**Target density for SiO2 (P6_3/mmc): a search over the biaxial strain in the (0001) plane**

To find the biaxial strain in the (0001) plane for which the density of SiO2 (P6_3/mmc) is 1.885 g/cm³ (within 0.005 g/cm³), I ran a series of Vashishta calculations in LAMMPS. Only -1, 0, +1 and +2 % can be used as settings.

At 0 %, the first calculation yields 1.940 g/cm³. I found the value to be too high. As stretching a crystal usually lowers its density, the next setting to try was +2 %, and it gave 1.883 g/cm³. This is within the tolerance of the target, so I stopped the search here.